Fe2NiRh (P4/mmm): determination of the strain along [001] under uniaxial stress that yields a specified density of states near the Fermi level

At which strain along [001] under uniaxial stress does Fe2NiRh (P4/mmm) attain a density of states near the Fermi level of 1.049 states/eV per atom, within 0.005 states/eV per atom? The question was addressed by a series of PBE calculations in VASP 6.6.1. Calculations are available only at -1.5, -0.75, 0, +0.75 and +1.5 %.

The first setting tested was 0 %, giving 1.032 states/eV per atom. A value below the target was obtained, and one run alone gives no direction, so +0.75 % was tried next, with the result 1.058 states/eV per atom. No setting meets the target. The target of 1.049 states/eV per atom lies between the results for the neighbouring settings 0 % and +0.75 %, but neither is within the tolerance. The closest result, 1.058 states/eV per atom, was obtained with +0.75 %. Linear interpolation between the two results reaches the target at about +0.49 %.